**Target electron affinity within films that contain arsenic: candidate search**

From 11 films that contain arsenic, a crystal with an electron affinity of 4.3 eV, within 0.1 eV, is to be found. Candidates are calculated singly with LDA in VASP 6.6.1. Relaxation of the crystal structures had been carried out with PBE in advance.

The table below lists the band gap of every candidate, as obtained in earlier calculations.

| candidate | crystal structure | film | band gap (eV) |
|---|---|---|---|
| AlGaAsN(11-20) | P3m1 | 7.2 Å | 0.425 |
| GaAs(11-20) | wurtzite | 12.2 Å | 0.844 |
| Mg2AsI(11-20) | R3m | 4.4 Å | 1.779 |
| AlGaSbAs(11-20) | P3m1 | 4.2 Å | 1.563 |
| GaAlAs2(11-20) | R3m | 4.1 Å | 1.665 |
| InAs(10-10) | wurtzite | 15.1 Å | 0.250 |
| Al2AsP(11-20) | R3m | 4.0 Å | 2.038 |
| LiGaAsI(11-20) | R3m | 12.4 Å | 0.987 |
| Y4CdAs4S(11-20) | R3m | 9.0 Å | 1.067 |
| CaAl2GaAs(11-20) | P3m1 | 4.2 Å | 0.640 |
| Ga3Sb2As(010) | Imm2 | 12.9 Å | 0.227 |

Among films that contain arsenic, a larger band gap has mostly been found together with a smaller electron affinity in earlier calculations, and the search is guided accordingly.

The search starts with GaAlAs2(11-20), for which 4.0 eV is obtained. Too low. A smaller band gap is chosen next, that of Y4CdAs4S(11-20) (1.067 eV), which yields 3.6 eV. Contrary to the rule of thumb, Y4CdAs4S(11-20) lies further from the target, which shows that the band gap alone does not decide. The search goes on. Since the value is too low, Ga3Sb2As(010) is calculated next for its smaller band gap of 0.227 eV. The result is 4.5 eV. From a straight line through the two latest results, a band gap of about 0.414 eV is expected. Of the remaining crystals, AlGaAsN(11-20) (0.425 eV) is nearest, giving 4.8 eV. AlGaAsN(11-20) does not follow the rule of thumb, as its result moved away from the target. The band gap thus does not account for everything, and the search is continued. Since the value is too high, GaAs(11-20) is calculated next for its larger band gap of 0.844 eV. The result is 4.4 eV. This crystal is therefore the one that was sought, and the search ends.